Among 13 crystals of space group P-3m1, one with a transverse speed of sound of 1.978 km/s, within 0.100 km/s, was sought. The transverse speed of sound was calculated for one candidate at a time with UPET 0.3.1 at the PET-OMat-S level. Values of mean nearest-neighbour distance from earlier calculations are collected below for all candidates.

```
candidate     mean nearest-neighbour distance (Å)
FeCoNi2                                     2.490
Ta2Nb3Mo                                    2.825
Fe3Co4Ni2Ge3                                2.467
NbMo2                                       2.769
Nb2SiN3                                     2.074
YIn2N3                                      2.385
Ti3Al2Mo                                    2.704
VMo3N4                                      2.143
NiAgSb2                                     2.679
NbAlWC                                      2.318
Al6Co3AgPt2                                 2.572
In4Au3Sn2                                   2.899
ZnNiGe2                                     2.446
```

Since, for crystals of space group P-3m1, a larger mean nearest-neighbour distance has mostly been accompanied by a lower transverse speed of sound in earlier results, candidates are chosen with this in view.

A first calculation for YIn2N3 gave 3.393 km/s. Since the last result was too high, a candidate with a larger mean nearest-neighbour distance was taken. For Ti3Al2Mo (2.704 Å), 3.161 km/s was obtained. The value exceeds the target. Accordingly, In4Au3Sn2, whose mean nearest-neighbour distance is larger at 2.899 Å, was calculated next and yielded 1.230 km/s. A linear estimate from the last two results indicated a mean nearest-neighbour distance of about 2.823 Å. The nearest remaining candidate, Ta2Nb3Mo (2.825 Å), yielded 1.454 km/s. Since the last result was too low, a candidate with a smaller mean nearest-neighbour distance was taken. For NbMo2 (2.769 Å), 2.934 km/s was obtained. The search was stopped after five runs. As follows from the results collected and the rule applied, the wanted crystal should have a mean nearest-neighbour distance between 2.769 Å and 2.825 Å. No candidate in this interval remains to be tried. Of the values obtained, 1.454 km/s for Ta2Nb3Mo came closest to 1.978 km/s.